## Targeting a prescribed volume per atom of Co2SiGe (P2_1) via the biaxial strain in the (001) plane

We determine the biaxial strain in the (001) plane at which the volume per atom of Co2SiGe (P2_1) reaches 11.360 Å³ within 0.010 Å³, using PBEsol calculations in VASP 6.6.1. Calculations are available only at the following settings: -1, -0.5, 0, +0.5 and +1 %.

The first run, at 0 %, gives 11.231 Å³.

It is known that stretching a crystal usually gives it more volume. As the value so far is too low, the search moves to +0.5 %, which gives 11.294 Å³.

From a straight line through the last two runs, the target lies at about +1.02 %. The run at +1 %, the closest available setting, gives 11.360 Å³.

With this result inside the tolerance, the search concludes after three runs.